Finding the biaxial strain in the (010) plane at which Si3GeO8 (P2/m) reaches a target minimum direct gap

To locate the biaxial strain in the (010) plane at which Si3GeO8 (P2/m) attains a minimum direct gap of 4.54 eV within 0.03 eV, we performed r2SCAN calculations in VASP 6.6.1 at several settings. All calculations start from crystal structures that had been relaxed beforehand with PBEsol. The setup permits computations at -2, -1, 0, +1 and +2 %, and no further settings are included in the series.

The search opens with a run at -1 %, which gives 4.87 eV. Since the value is too high and a single point cannot indicate which way to proceed, a second run at -2 % follows. It gives 5.04 eV.

Fitting a straight line to the last two results suggests a setting of about +0.9 %. The run at +1 %, which is closest to this estimate, gives 4.55 eV. The target of 4.54 eV is thus met within the tolerance, which concludes the search.